Using PBEsol in SIESTA 5.4.2, candidates from 11 crystals that contain niobium are calculated one after another to find a formation energy of -2.792 eV/atom, within 0.100 eV/atom.

Each candidate's mean atomic mass, known beforehand, appears in the table below.

| candidate | structure | mean atomic mass (u) |
|---|---|---|
| TaNb2VN4 | P3m1 | 59.2 |
| Nb2PC | P6_3/mmc | 57.2 |
| Hf2TiNbO8 | P2 | 52.1 |
| Ca2LaNbO6 | Pmm2 | 40.8 |
| Hf3Nb2Al3 | P6_3/mcm | 100.3 |
| LaNb2InO7 | I-4m2 | 50.1 |
| ZrHfTi2NbN5 | Imm2 | 52.8 |
| Zr2HfNbO8 | I-42m | 48.5 |
| TaNb3N4 | Imm2 | 64.5 |
| Hf2Nb4C5 | C2 | 71.7 |
| TiTa2NbC4 | C2/m | 68.8 |

Earlier results for crystals that contain niobium show that those with a higher mean atomic mass mostly have a higher formation energy, and this guides the choice.

The search opens with TaNb2VN4, which gives -1.569 eV/atom. Since the result is above the target, the next candidate has a lower mean atomic mass. The choice is Ca2LaNbO6 (40.8 u), which gives -3.018 eV/atom. According to a straight line through the last two points, a mean atomic mass of about 43.7 u should meet the target. The closest remaining choice, Zr2HfNbO8 at 48.5 u, gives -3.341 eV/atom. This does not follow the rule of thumb: Zr2HfNbO8 lies further from the target than before, so more than the mean atomic mass is involved. The search continues. Since the result is below the target, the next candidate has a higher mean atomic mass. The choice is Nb2PC (57.2 u), which gives -0.910 eV/atom. A straight line through the last two results puts the target at a mean atomic mass of about 50.5 u. Of those left, LaNb2InO7 comes nearest (50.1 u), and it gives -2.741 eV/atom. This crystal is the one the search was looking for, found after five runs.